**Crystals with the Heusler structure: selection by minimum optical phonon frequency**

This search looks for a crystal among 10 crystals with the Heusler structure whose minimum optical phonon frequency comes to 192 cm⁻¹, to within 5 cm⁻¹. Each is calculated in turn with LDA in VASP 6.6.1. For each candidate, volume per atom is already known from earlier calculations:

```
candidate,volume per atom (Å³)
Al2CoIr,12.22
LiAlCu2,11.91
MnCrAl2,12.48
LiAlAg2,14.66
LiAlAu2,14.58
CuPd2Sn,14.75
Ti2MnCr,12.60
CrCo2Ge,11.01
CuAu2Sn,16.87
AgAuPd2,15.30
```

Earlier results for crystals with the Heusler structure show that a larger volume per atom mostly comes with a lower minimum optical phonon frequency. This guides the choice of candidate.

Run 1, Al2CoIr: 206 cm⁻¹. Result too high. Next candidate Ti2MnCr, volume per atom 12.60 Å³, larger than before. Result 192 cm⁻¹. The result is close enough to 192 cm⁻¹, so this crystal is the one. Search finished.